**Finding the biaxial strain in the (100) plane that gives Al2In4SbAs5 (Cm) the wanted strain normal to the plane**

This search concerns Al2In4SbAs5 (Cm). We want the biaxial strain in the (100) plane at which its strain normal to the plane is 0.70 %, within 0.10 %. All runs use PET-OMAD-S in UPET. You can run the calculation at -2, -1, +1 and +2 %, but at no other setting.

The search starts at +2 %, with a result of -1.32 %. The value so far is too low. Since a crystal that is stretched in a plane usually gets thinner across it, we move to -1 %. It gives 0.75 %. This is within the tolerance, so the search ends.